We seek the biaxial strain in the (001) plane at which AlGaIn3As3P2 (Cm) has a mean nearest-neighbour distance of 2.517 Å. A deviation of 0.001 Å is accepted. The mean nearest-neighbour distance is calculated with PET-OMat-S, using UPET. Runs are possible at 0, +1, +2 and +3 %, and at no other setting.

The first run, at 0 %, gives 2.499 Å.

The current value is too low. We recall that stretching a crystal usually moves its atoms apart. This points to +2 % as the next setting, and the calculation gives 2.517 Å. With 2.517 Å at +2 %, the target is met. The search is finished after two runs.